Choice of biaxial strain in the (0001) plane for a target in-plane stress of Mo2Te3Se (P3m1)

Target: an in-plane stress of 1.41 GPa for Mo2Te3Se (P3m1), within 0.20 GPa. The biaxial strain in the (0001) plane is varied, and each run is calculated with rev-vdW-DF2 in Quantum ESPRESSO. Results can be obtained for -1, -0.5, +0.5 and +1 %, but not for intermediate or other settings.

Starting at -1 %, the result is -1.72 GPa. The value so far is too low. Since more stretching needs more tensile stress, the next setting is +0.5 %, which gives 0.77 GPa. The last two runs, joined by a straight line, point to about +0.89 %. The nearest setting, +1 %, gives 1.54 GPa. This is within tolerance of the target, 1.41 GPa, and the search ends after three runs.

The table lists every run above in the order carried out.

| strain (%) | in-plane stress (GPa) |
|---|---|
| -1 | -1.72 |
| 0.5 | 0.77 |
| 1 | 1.54 |